For C (diamond), the thickness of a hydrogen-capped film with (110) faces is varied until the minimum direct gap equals 3.62 eV within 0.05 eV. All runs use HSE06@PBE in GPAW 26.7.0. The crystal structures had been relaxed with a different method, r2SCAN, before these calculations. The available settings are limited to 3.8, 8.8, 13.8 and 18.9 Å.

The search begins at 18.9 Å, which gives 2.68 eV. The result from the first run, made at one end of the settings, is too low. The search is thus confined to one side, and 13.8 Å follows. The value obtained is 2.72 eV. The step went the right way and fell short, so 8.8 Å is tried next. It gives 2.84 eV. Progress was made in the right direction, but more is needed. A run at 3.8 Å gives 3.59 eV. This is within the tolerance of the target, and the search ends.

A summary of every run is given below, in the order of execution.

<table>
<tr><th>thickness (Å)</th><th>minimum direct gap (eV)</th></tr>
<tr><td>18.9</td><td>2.68</td></tr>
<tr><td>13.8</td><td>2.72</td></tr>
<tr><td>8.8</td><td>2.84</td></tr>
<tr><td>3.8</td><td>3.59</td></tr>
</table>